This search looks for the pressure that gives TlBiS2 (R-3m) a linear thermal expansion coefficient at 300 K of 14.61 ×10⁻⁶/K. The tolerance is 0.50 ×10⁻⁶/K. Each run uses PBEsol in VASP. Only 0, 2, 4 and 6 GPa can be used. Other settings are not available for runs.

The search starts at 0 GPa. The result is 19.40 ×10⁻⁶/K. The first run used the setting at one end of the range. Its value was too high. Only settings on one side remain. The next run uses 4 GPa. It gives 11.62 ×10⁻⁶/K. The last two runs define a straight line. It meets the target near 2.5 GPa. The run is made at 2 GPa, the nearest setting, and gives 14.50 ×10⁻⁶/K. The target is met. The search ends here, after three runs.